Using VASP 6.6.1 at the PBEsol level, we search for the biaxial strain in the (001) plane that brings the density of Sc3InN4 (C2/m) to 5.62 g/cm³ within 0.01 g/cm³. We considered exclusively the values -1.5, -1, -0.5 and 0 %.

The first run, at 0 %, gives 5.49 g/cm³. The value so far is too low. Since stretching a crystal usually lowers its density, the next run uses -0.5 % and gives 5.53 g/cm³.

Linear estimation from the last two points suggests about -1.62 %, so -1.5 % is run next, yielding 5.62 g/cm³. This value is within the tolerance, and the search stops here after three runs.